Using rev-vdW-DF2 in VASP, we looked for the biaxial strain in the (001) plane at which the effective electron mass of SnBr2 (Pnma) equals 0.543 mₑ to within 0.004 mₑ. Runs are only possible at the following settings: -3.6, -2.4, -1.2 and 0 %.

The first run, at 0 %, gives 0.530 mₑ.

The first run used the setting at the very end of the range, and its result came out too low. That leaves only the settings on one side of it, so the next run used -1.2 %, which gave 0.532 mₑ.

The change was in the right direction but not large enough, so the next run at -3.6 % goes further and gives 0.818 mₑ.

The target now lies between the results at -3.6 % and -1.2 %, so the next run is at -2.4 %, between the two. It gives 0.543 mₑ.

With that, the result sits within the tolerance of the target, and the search closes after four runs.

Here is the full list of runs from this page, kept in the order we ran them.

| strain (%) | electron mass (mₑ) |
|---|---|
| 0 | 0.530 |
| -1.2 | 0.532 |
| -3.6 | 0.818 |
| -2.4 | 0.543 |